## Selecting from boron interstitials by defect formation energy

The task is to find a crystal with a defect formation energy of −0.4 eV, within 0.1 eV, among 9 boron interstitials. The defect formation energy of each candidate is computed separately with PBE in the unnamed plane-wave code.

The table lists the maximum shift of a host atom of every candidate, taken from earlier calculations.

\begin{tabular}{lrrr}
\hline
candidate & crystal structure & defect & max. shift of a host atom (Å) \\
\hline
Ti8C5 & R-3m & B interstitial, cell of 27 atoms & 0.077 \\
ZrTi3Si4 & Pm & B interstitial, cell of 33 atoms & 0.243 \\
Ti3MoN2 & Imm2 & B interstitial, −3\% biaxial strain in the (001) plane, cell of 31 atoms & 0.105 \\
Al4Cu3 & C2/m & B interstitial, cell of 36 atoms & 0.413 \\
Cu2H & R-3m & B interstitial, cell of 37 atoms & 0.222 \\
TiMo2Si6 & C222 & B interstitial, cell of 37 atoms & 0.352 \\
In3Ni2 & P-3m1 & B interstitial, cell of 31 atoms & 0.337 \\
CoSi & P2\_13 & B interstitial, cell of 33 atoms & 0.301 \\
GaIn2B3P3N3 & P31m & B interstitial, cell of 37 atoms & 0.734 \\
\hline
\end{tabular}

For boron interstitials, earlier results indicate that the defect formation energy is mostly higher where the maximum shift of a host atom is larger. The choice of candidates follows this trend.

Start with the B interstitial in TiMo2Si6. The result is 1.6 eV.

The value exceeds the target, so the choice moves to a smaller maximum shift of a host atom. The B interstitial in Ti8C5 (0.077 Å) gives −0.4 eV.

Since this agrees with the target −0.4 eV, the crystal sought has been found.